# Finding the pressure that sets the change in volume per atom of W4Te3S5 (Pm)

At which pressure does the change in volume per atom of W4Te3S5 (Pm) reach −4.5 %, within 0.2 %? We answer this with SevenNet-0+D3(BJ) calculations in SevenNet 0.13.0. We can only run the calculations at 1, 2, 3 and 4 GPa.

A first calculation at 4 GPa returns −7.2 %. The first run used an end setting and gave a value that was too low. Only settings on one side remain. The next is 3 GPa, which gives −5.9 %.

A straight line through the last two runs reaches the target near 1.9 GPa. The closest available setting is 2 GPa, which gives −4.4 %. This is within the tolerance, so the search ends.